### Pressure required for a target volume per atom in InNi2 (P6_3/mmc)

Which pressure brings the volume per atom of InNi2 (P6_3/mmc) to 12.98 Å³, within 0.03 Å³? PBEsol calculations in VASP are made at several settings to find out. The available settings are limited to 0, 2, 4, 6 and 8 GPa.

The first run, at 0 GPa, gives 13.46 Å³.

It is known that pressure lowers the volume per atom. The value so far being too high, 2 GPa was chosen next and gave 13.29 Å³.

A straight line through the last two runs reaches the target at about 5.6 GPa. The nearest available setting, 6 GPa, gives 13.00 Å³.

The target of 12.98 Å³ is met within the tolerance, and the search is complete.